Using PBE in Quantum ESPRESSO 7.5, we calculate the formation energy of 14 crystals of space group P4mm one by one until a value of -3.141 eV/atom, within 0.100 eV/atom, is found. For each candidate, the mean nearest-neighbour distance from earlier calculations is given in the table below.

```
candidate   mean nearest-neighbour distance (Å)
Ba2TiPbO6                                 2.158
CsRbClF                                   2.943
MnCo2Ni                                   2.468
FeCo2Pd                                   2.504
WMoS6                                     2.222
Zr2HfTaN4                                 2.238
ZnCoNiSn                                  2.602
Cu3Te2                                    2.649
Li2Be2GeS                                 2.391
SrCaTi2O6                                 2.021
NaBiO2                                    2.255
BaTiO3                                    2.090
TiAlNiRu                                  2.582
Al2Ni2CuPt                                2.501
```

Among crystals of space group P4mm, a larger mean nearest-neighbour distance has mostly gone together with a higher formation energy in earlier results, and the choice of candidates is guided by this.

1. The search begins with ZnCoNiSn. Its formation energy is 0.005 eV/atom.
2. The value exceeds the target, so we turn to a smaller mean nearest-neighbour distance and calculate SrCaTi2O6 (2.021 Å), which yields -3.125 eV/atom.

This value agrees with the target of -3.141 eV/atom within the tolerance, so this crystal is the one looked for.